## Pressure and the band gap of CaTi2PbSO5 (Amm2)

For CaTi2PbSO5 (Amm2), which pressure gives a band gap of 1.650 eV, within 0.010 eV? Each run is a PBE calculation in CP2K. The calculations can be done at 0, 2.5, 5 and 10 GPa and at no other setting.

A first calculation at 0 GPa yields 1.733 eV. A value that is too high at an end setting leaves one direction open. The search takes that direction. 5 GPa gives 1.610 eV. By a linear estimate the target lies near 3.4 GPa. The nearest setting available is 2.5 GPa. Result: 1.673 eV. No setting meets the tolerance. 2.5 GPa and 5 GPa are neighbouring settings. The target 1.650 eV lies between their results, but neither result is close enough. The closer one is 2.5 GPa, with 1.673 eV. A straight line between the two results reaches the target at about 3.4 GPa.